### Selecting from crystals of space group Imma by density

Using VASP with PBEsol, candidates from 17 crystals of space group Imma are calculated one by one until one has a density of 5.0 g/cm³ within 0.2 g/cm³.

Listed below: the known mean atomic mass of all candidates.

```
candidate   mean atomic mass (u)
ZrNbN2                        53
WO3                           58
Ca3SiS                        36
CsKPdCl4                      60
BaTi2SnO7                     42
Mg3SiS                        27
Li2NiCuO4                     25
CaTi2S4                       38
Al4CoNi2Rh                    48
ScAl2InN4                     34
BaZrSn2O7                     53
LaGa2                         93
RbHg2                        162
MgZnNi                        49
Sr3SiS                        65
CdAl2O4                       33
MnFeNiO4                      33
```

Among crystals of space group Imma, earlier results show that a higher mean atomic mass mostly goes with a higher density, and the choice follows this. First up: MgZnNi, with a density of 5.8 g/cm³. Too high. Turning to a lower mean atomic mass, the next candidate is ScAl2InN4 (34 u), which gives 5.5 g/cm³. Above target, so the search moves to a lower mean atomic mass: Li2NiCuO4 at 25 u gives 4.8 g/cm³. This is the crystal that was looked for. It meets 5.0 g/cm³, and the search needed three runs.